Using PET-OMat-S in UPET 0.3.1, candidates from 13 crystals that contain phosphorus are calculated one after another to find a Young's modulus of 105.69 GPa, within 7.00 GPa. The table below lists the formation energy for each candidate, taken from earlier calculations.

```
candidate            formation energy (eV/atom)
In4SbAsP2 (P-42m)                       -0.1693
In4SbAsP2 (R3m)                         -0.1645
Al2Ga2P3N (I-42m)                       -0.5139
Co2P (antifluorite)                     -0.5924
V3AsP2 (Cmcm)                           -0.6984
Al5In2Sb5P2 (Cm)                        -0.1996
AlGa5Sb3P3 (R3)                         -0.2023
CaCoPdP2 (I-4m2)                        -0.7769
TaCrP8 (C2)                             -0.2795
AlGaInP3 (Pmm2)                         -0.4094
Al3GaIn2P6 (Cm)                         -0.4390
Al3BSbP3 (P3m1)                         -0.1250
Ga6In6Sb2AsP9 (Pm)                      -0.2446
```

Earlier results for crystals that contain phosphorus show that those with a higher formation energy mostly have a lower Young's modulus, and this guides the choice.

First in line is Al2Ga2P3N, whose Young's modulus is 142.01 GPa.

With the result too high, AlGaInP3 is chosen for its higher formation energy of -0.4094 eV/atom. It yields 102.97 GPa.

Its value matches the target of 105.69 GPa within the tolerance, so the search ends here.